The aim is to establish the pressure for which the minimum direct gap of ZnS (zinc blende) lies within 0.020 eV of 3.679 eV. To this end, runs at several settings were made with G0W0@PBE in VASP 6.6.1. Before these calculations, the structures were relaxed with a different method, PBEsol. Calculations can be performed only at the following settings: 0, 1.5, 3, 4.5 and 6 GPa.

At 1.5 GPa, the starting point, the result is 3.453 eV. As the result is too low and its dependence on the setting is not yet known, a second run is carried out at 4.5 GPa. The value obtained is 3.612 eV. According to a straight line through the last two points, the target lies at about 5.8 GPa. Of the available settings, 6 GPa is nearest. It yields 3.685 eV. The deviation from the target is within the tolerance, and the search ends here.